At which pressure does the lattice parameter a of ScZnAlC2 (P-4m2) come to 3.6216 Å, within 0.0020 Å? PBEsol calculations in GPAW 26.7.0 were used to find out. Runs were restricted to 0, 1.5, 3, 4.5 and 6 GPa.

Run one was done at 4.5 GPa and gave 3.6104 Å. It was known that pressure usually shortens the lattice parameters. As the current value was too low, the search moved to 1.5 GPa, which gave 3.6352 Å. A linear estimate from the last two results put the target at about 3.1 GPa. The run was made at 3 GPa, the closest setting, and gave 3.6225 Å. This was within the tolerance, and the search ended after three runs.